## Progress report: searching crystals with the zinc-blende structure for a given density

This search covers 13 crystals with the zinc-blende structure. The target is a density of 7.5 g/cm³, with a tolerance of 0.1 g/cm³, and I calculate the candidates singly with CHGNet 0.3.0 in the chgnet package. The following table lists the known mean atomic mass for each candidate.

```
candidate  mean atomic mass (u)
SiC                        20.0
NbGe                       82.8
HgSe                      139.8
AlN                        20.5
GaSb                       95.7
BN                         12.4
TiGe                       60.2
CuCl                       49.5
InAs                       94.9
BeTe                       68.3
SiSn                       73.4
SnC                        65.4
InN                        64.4
```

To choose the next candidate, I relied on earlier results for crystals with the zinc-blende structure: in these, a higher mean atomic mass mostly comes with a higher density.

First I calculated SiC, and the density is 3.2 g/cm³.

Since the result is too low, I moved to HgSe, whose mean atomic mass is higher at 139.8 u. The result is 7.5 g/cm³.

This is the crystal I was looking for, so the search ends after two runs.